## Which of the point defects in crystals that contain copper has the wanted change in volume per atom

Among 12 point defects in crystals that contain copper, we look for a change in volume per atom of 1.08 % within 0.20 %. Candidates are run one after another, with PET-MAD-S 1.6+D3(BJ) in UPET 0.3.1.

Earlier calculations give the distance to the site's neighbours of each candidate. They are listed below.

| candidate | crystal structure | defect | mean distance to neighbours (Å) |
|---|---|---|---|
| CuBiSCl2 | Cmcm | 25% Zn | 2.337 |
| Cu2HgGeS4 | I-42m | Zn-doped, cell of 32 atoms | 2.379 |
| Cu2ZnSnS4 | I-4 | 12.5% Si | 2.163 |
| In3CuP2Te2 | P-4m2 | S-doped, cell of 32 atoms | 2.650 |
| InCuTe2 | I-42d | Cd-doped, cell of 32 atoms | 2.804 |
| CdCu2GeS4 | Pmn2_1 | Ga-doped, cell of 32 atoms | 2.332 |
| CuInS2 | I-42d | As-doped, cell of 32 atoms | 2.442 |
| Cu3PSe4 | Pmn2_1 | Ag-doped, cell of 32 atoms | 2.606 |
| ZnCu2GeSe2S2 | Pmn2_1 | 25% I | 2.759 |
| CuAuO | Cmme | Hg-doped, cell of 24 atoms | 2.452 |
| GaCuSe2 | I-42d | Au-doped, cell of 40 atoms | 2.563 |
| LiCu3I4 | P-43m | Se-doped, cell of 32 atoms | 2.336 |

Among point defects in crystals that contain copper, distance to the site's neighbours and change in volume per atom mostly rise together: a larger distance to the site's neighbours tends to mean a larger change in volume per atom. This guides our choice.

1. The first candidate is Se-doped LiCu3I4. Its change in volume per atom comes out as −1.54 %.
2. Since the result is too low, the next candidate has a larger distance to the site's neighbours: Au-doped GaCuSe2, at 2.563 Å, giving 1.14 %.

The result meets the target of 1.08 %, so this is our crystal.